Crystals of space group Pmn2_1: locating a target density

Which of 12 crystals of space group Pmn2_1 has a density of 7.583 g/cm³, within 0.200 g/cm³? Candidates are calculated one after another with r2SCAN in the unnamed code. The table lists the candidates with their known mean atomic masses.

| candidate | mean atomic mass (u) |
|---|---|
| NiPdGe2 | 77.6 |
| GaAlN2 | 31.2 |
| ZrPtGe2 | 107.9 |
| NiRuSiSn | 76.6 |
| CdZnS2 | 60.5 |
| GaAlAs2 | 61.6 |
| FeTeSe | 87.5 |
| GdYSc2O6 | 43.2 |
| ZrTaIr2Si2 | 118.8 |
| YSc3O6 | 32.0 |
| In2PN | 68.7 |
| GaAlP2 | 39.7 |

In earlier results for crystals of space group Pmn2_1, crystals whose mean atomic mass is higher mostly had a higher density. The search follows this rule within the family.

The search opens with GdYSc2O6, whose density comes out as 5.794 g/cm³. The value is below the target. A candidate with a higher mean atomic mass, GaAlAs2 at 61.6 u, gives 4.485 g/cm³. Contrary to the rule of thumb, GaAlAs2 lands further from the target. Other factors besides mean atomic mass play a part. With the result too low, FeTeSe is chosen for its higher mean atomic mass of 87.5 u. It returns 7.717 g/cm³. Here the crystal that was looked for is found, and no further candidates are needed.